Searching crystals of the WC type for a target mean nearest-neighbour distance

Among 16 crystals of the WC type, we seek one whose mean nearest-neighbour distance is 2.18 Å within 0.02 Å, calculating candidates one by one with MS2 in GPAW.

The mean atomic mass of each candidate is already known and listed below.

```
candidate  mean atomic mass (u)
BP                           21
TaAs                        128
TiN                          31
AgAu                        152
CuAg                         86
TaN                          97
GaP                          50
WS                          108
AgPt                        151
MoP                          63
InN                          64
VS                           42
TaS                         107
NbN                          53
ScN                          29
MoN                          55
```

Earlier results show a trend among crystals of the WC type: the mean atomic mass and the mean nearest-neighbour distance mostly rise together, so a higher mean atomic mass points to a larger mean nearest-neighbour distance. The candidates are chosen accordingly.

1. The search opens with TaN, at 2.22 Å.
2. With the result above the target, the search moves to a lower mean atomic mass and takes CuAg (86 u), which gives 2.69 Å.
3. The step to CuAg led away from the target, against the rule of thumb, so the mean atomic mass cannot be the whole story. The search carries on. Since the result exceeds the target, the next choice is ScN, whose mean atomic mass of 29 u is lower. It yields 2.27 Å.
4. A value that is too high calls for a lower mean atomic mass, so BP, whose mean atomic mass is 21 u, is calculated next, giving 2.17 Å.

With this result the crystal sought is found, and no further candidates are examined.